The task is to find, among 14 films with (010) faces, one with an ionisation energy of 7.45 eV ± 0.10 eV. Candidates are calculated one by one with PBE in Quantum ESPRESSO.

For each candidate, the mean nearest-neighbour distance is already known from earlier calculations. The values follow.

```
candidate       crystal structure                    film  mean nearest-neighbour distance (Å)
Al2InP3(010)                    –  12 Å, P at the surface                               2.3917
MgV2O6(010)                  C2/m                   3.5 Å                               1.7320
Cd5HgS6(010)                   Cm                  18.9 Å                               2.5396
Ta2O5(010)                   Cmmm                   6.6 Å                               1.9394
SiO2(010)                  Pna2_1                   7.1 Å                               1.5892
Cs2CuAgO2(010)               C2/m                  11.8 Å                               2.2339
MgZn4CdO6(010)                 Cm                  15.1 Å                               1.9840
AlGaTlP3(010)                Imm2                   8.0 Å                               2.4072
AlIn3P4(010)                   Cm                  10.3 Å                               2.4627
TaAlO4(010)                  Pbcn                   5.7 Å                               1.8095
CsPbI3(010)                  Pnma                   7.3 Å                               3.2206
TiO2(010)                    Pnma                   7.5 Å                               1.8229
CuTe2Br(010)               P2_1/c                   4.8 Å                               2.4778
Y2O3(010)                    Pbcn                   8.7 Å                               2.1978
```

Among films with (010) faces, those with a larger mean nearest-neighbour distance mostly have a lower ionisation energy. Earlier results show this. The search uses it.

Al2InP3(010) goes first and gives 5.53 eV.

That is too low. The next candidate has a smaller mean nearest-neighbour distance. It is TaAlO4(010), at 1.8095 Å, and it gives 7.48 eV.

With 7.48 eV, TaAlO4(010) meets the target of 7.45 eV.